The question here is which strain along [0001] under uniaxial stress sets the minimum direct gap of Sc2AlInN4 (R-3m) to 2.043 eV, within 0.010 eV, and we answer it with PBEsol calculations in Quantum ESPRESSO. Calculations are possible at -2, -1, 0, +1 and +2 % and at no intermediate or further settings.

Our first run uses +1 % and returns 1.985 eV. To find the direction from a value that is too low, we add a run at -1 %, which yields 2.099 eV. A straight line through the two latest results crosses the target near 0.0 %. We therefore calculate at 0 %, the nearest setting, and get 2.044 eV. With this value inside the tolerance, no further run is needed.